Finding the pressure at which AlW2N3 (Immm) reaches a given lattice parameter a

For AlW2N3 (Immm), a lattice parameter a of 2.800 Å is wanted, with a tolerance of 0.002 Å. The pressure is changed from run to run, and the lattice parameter a is calculated each time with PBE in CP2K 2026.2. Calculations can be run only at the following settings: 0, 4, 8, 12 and 16 GPa.

First, the calculation is run at 0 GPa, giving 2.845 Å. A value that is too high has been obtained. As pressure usually shortens the lattice parameters, the next run is made at 4 GPa. This run yields 2.833 Å. By a linear estimate through the last two points, about 15.0 GPa would be needed. The run is therefore made at 16 GPa, the nearest available setting, and gives 2.799 Å. The target is therefore met within the tolerance, and the search ends here after three runs.